### The volume per atom of WB (I4_1/amd) as a function of biaxial strain in the (001) plane

The aim is to find the biaxial strain in the (001) plane that brings the volume per atom of WB (I4_1/amd) to 9.974 Å³, within 0.020 Å³. Each run is an LDA calculation in the unnamed plane-wave code. For reference, the available settings are -3, -2, -1 and 0 %, and no others.

At 0 %, the first calculation yields 10.082 Å³. The value so far is too high. Since stretching a crystal usually gives it more volume, the next run moves to -2 %, which gives 9.861 Å³.

A linear estimate from the last two runs puts the target near -1.0 %. The closest setting that can be used is -1 %, and it gives 9.968 Å³. The result meets the target within the tolerance, which ends the search after three runs.